# How I found the biaxial strain in the (0001) plane for a chosen band gap in Na2HCl (R-3m)

The question is at which biaxial strain in the (0001) plane the band gap of Na2HCl (R-3m) reaches 3.95 eV, within 0.01 eV. I answered it with PBEsol calculations in SIESTA. I can only run the calculations at -2.4, -1.6, -0.8 and 0 %, so the answer has to come from one of those settings.

At 0 % the first calculation gives 3.91 eV. A run at one limit of the range gave a value that is too low. The search can only move inward from there. Next comes −0.8 %, with a result of 3.95 eV. This is close enough to 3.95 eV, so no further runs were needed.